The question was at which thickness of a film with (101) faces the band gap of BeO (P4_2/mnm) reached 6.066 eV, within 0.010 eV. It was answered with PBEsol calculations in GPAW. The crystal structures had been relaxed with HSE06 before these calculations. Runs were available for 4.6, 7, 9.3 and 11.6 Å, and only for these.

The run at 7 Å came first and yielded 5.984 eV. A second run was made at 11.6 Å, because the value was too low and one run did not show the direction. This run gave 6.072 eV. This lay close enough to 6.066 eV, and the search was ended after two runs.